## Screening crystals that contain aluminium by band gap

Calculations with DD-RSH-CAM in VASP are used, one candidate at a time, to find which of 9 crystals that contain aluminium reaches a band gap of 1.9 eV, allowing 0.2 eV. Atomic positions and cells were taken from a prior relaxation with HSE06. Already known for all of them, the mean atomic mass is shown in the following table.

| candidate | mean atomic mass (u) |
|---|---|
| AlAgSe2 (I-42d) | 73.2 |
| Sr2TaAlO6 (Fm-3m) | 47.9 |
| AlAgS2 (I-42d) | 49.7 |
| Zn2AlAgSe4 (I-42m) | 72.7 |
| NbAlO4 (C2/m) | 30.6 |
| AlGaCu2Te4 (I-4) | 91.8 |
| AlGaCu2Se4 (I-4) | 67.5 |
| LaLuAl2O6 (P-3m1) | 46.4 |
| Al4C3 (R-3m) | 20.6 |

Earlier results for crystals that contain aluminium show that those with a higher mean atomic mass mostly have a smaller band gap, and this guides the choice of candidates.

The search opens with Sr2TaAlO6, for which the result is 6.4 eV. To bring the result down, a crystal with a higher mean atomic mass is needed, and AlGaCu2Te4, with a mean atomic mass of 91.8 u, gives 1.8 eV. The crystal AlGaCu2Te4 meets the target with 1.8 eV, after two runs.